Longitudinal speed of sound across crystals of space group Pmm2 and choice of a crystal with the wanted value

Which of 9 crystals of space group Pmm2 has a longitudinal speed of sound of 5.35 km/s, within 0.10 km/s? To answer this, the longitudinal speed of sound was calculated for one candidate at a time with PBEsol in VASP.

Earlier calculations provide the volume per atom of each candidate, as given in the table below.

```
candidate    volume per atom (Å³)
Al4SbAsP2                    23.0
Al2GaBSb4                    26.1
Mg3CdTeSeS2                  26.4
TaNbC2                       11.3
B4SbAsP2                     13.5
Ga4SbAsP2                    22.6
Si7Ge                        20.4
SrSn2PbO6                    13.6
Ta2SiGe                      16.1
```

In earlier results for crystals of space group Pmm2, a larger volume per atom usually came with a lower longitudinal speed of sound. Candidates were selected with this in mind. The search opens with Mg3CdTeSeS2, whose longitudinal speed of sound comes out at 4.42 km/s. Since the value is below the target, the next choice is Ga4SbAsP2, whose volume per atom is smaller at 22.6 Å³. The result is 5.11 km/s. A linear estimate from the last two results places the target near a volume per atom of 21.3 Å³, so Si7Ge, at 20.4 Å³ the closest among those left, is calculated next. It yields 7.91 km/s. At the end of the search, no candidate matched. The results so far, combined with the rule that guided the selection, narrow the expected volume per atom to values between 20.4 Å³ and 22.6 Å³. No candidate left untried falls within these bounds. The closest result, 5.11 km/s, was obtained for Ga4SbAsP2 over three runs in total.